The aim is to find, among 12 crystals of space group Amm2 that contain selenium, a crystal with a mean nearest-neighbour distance of 2.8360 Å within 0.0200 Å. Candidates are calculated one after another with rev-vdW-DF2 in VASP 6.6.1.

The known values of the mean atomic mass for all candidates are as follows.

```
candidate     mean atomic mass (u)
ZnPbSeS                         96
Mo3Se4O5                        57
MgPb5Se2S4                     112
CdPbSeS                        108
ZnGeSeS                         62
Zr2Pb2Te3Se3                   122
SnPbSe2                        121
WMoSe6                          94
Sn2TeSe                        111
WMoSe4                          99
Sr2Zr2Te3Se3                    98
Sn2SeS                          87
```

For crystals of space group Amm2 that contain selenium, earlier results suggest that the mean atomic mass and the mean nearest-neighbour distance tend to rise together. Candidates with a higher mean atomic mass are therefore expected to have a larger mean nearest-neighbour distance.

The search begins with ZnPbSeS. Its mean nearest-neighbour distance is 2.6346 Å.

To bring the value up, the search moves to a higher mean atomic mass. With 111 u, Sn2TeSe is chosen, and it gives 2.8408 Å.

This crystal meets the target within the tolerance, which ends the search after two runs.